The search concerned TiTaPb2O6 (P4/mmm): at which strain along [100] under uniaxial stress would its uniaxial stress be 1.4 GPa, within 0.3 GPa? It was carried out with SevenNet-l3i5 in SevenNet 0.13.0. Only the settings -1, -0.5, +0.5 and +1 % were open to calculation.

The first run, at −0.5 %, gave −1.3 GPa. So far the result had been too low. It is known that more stretching needs more tensile stress. The search therefore moved to +0.5 %, and this gave 1.2 GPa. Since the value was within the tolerance, the search concluded, having required two runs in all.